One candidate at a time, PBE calculations in VASP 6.6.1 give the minimum direct gap of 9 films with (100) faces, with the aim of reaching 1.31 eV within 0.20 eV. The table below collects the mean nearest-neighbour distance of the candidates, as found in earlier calculations.

| candidate | crystal structure | film | mean nearest-neighbour distance (Å) |
|---|---|---|---|
| ZrSiO4(100) | I-4m2 | 5.6 Å | 1.78 |
| TiO2(100) | rutile | 13.9 Å | 1.88 |
| Na2LiCo3O6(100) | C2/m | 6.3 Å | 1.98 |
| Sc5AlN6(100) | C2/m | 14.1 Å | 2.13 |
| Ga5AsP4(100) | Imm2 | 7.9 Å | 2.37 |
| Ga3SbAsP(100) | Imm2 | 8.2 Å | 2.46 |
| SiO2(100) | rutile | 14.8 Å | 1.76 |
| HfTiO4(100) | P2_1 | 9.9 Å | 1.95 |
| MgSiO3(100) | C2/m | 6.3 Å | 1.73 |

Since earlier results for films with (100) faces show that those with a larger mean nearest-neighbour distance mostly have a smaller minimum direct gap, the mean nearest-neighbour distance of each candidate offered a guide to where its minimum direct gap would lie. SiO2(100) is calculated first. Its minimum direct gap is 4.55 eV. The result lies above the target. The next candidate therefore has a larger mean nearest-neighbour distance: Ga5AsP4(100), at 2.37 Å, which gives 1.26 eV. With this, the search has found the crystal it was looking for after two runs.